There are 12 crystals of three elements. We need one with a mean nearest-neighbour distance of 2.7024 Å within 0.0400 Å. Each candidate is run separately with MACE-MPA-0 in MACE 0.3.16.

For every candidate, the mean atomic mass is known in advance. It is given below.

| candidate | structure | mean atomic mass (u) |
|---|---|---|
| InAg4Bi | P-6m2 | 125.88 |
| Y2Al5In | I4/mmm | 53.44 |
| TaMoN2 | P4/mmm | 76.23 |
| Al3P2N | Imm2 | 26.15 |
| CaGa2Si2 | I4/mmm | 47.14 |
| GaB12C2 | R-3m | 14.90 |
| Gd3GaO6 | R3 | 63.75 |
| MgNb2O6 | Cmmm | 34.01 |
| Zn3CdO4 | Amm2 | 46.57 |
| Cu4AuSn | C2 | 94.98 |
| NbNiSi | P4_2/mmc | 59.89 |
| Sn2SeS | P4/mmm | 87.11 |

Earlier results for crystals of three elements show that a higher mean atomic mass mostly goes with a larger mean nearest-neighbour distance. This guides the choice.

The first run is on Zn3CdO4. It gives 2.0148 Å. The result is below target. We move to a higher mean atomic mass and pick Cu4AuSn (94.98 u). Result: 2.6708 Å. This is the crystal that was looked for. The search ends after two runs.